Calculations with PBE in GPAW are used to find out at which pressure the lattice parameter c of TaNbSe3 (P2_1/m) equals 9.1863 Å, within 0.0100 Å. Only the following settings are available for runs: 0, 2, 4 and 6 GPa.

The run at 6 GPa comes first and gives 9.0661 Å. Because pressure usually shortens the lattice parameters, a result that is too low points toward 2 GPa. Running at 2 GPa, we obtain 9.1813 Å. We have reached the target of 9.1863 Å within the tolerance, which ends the search.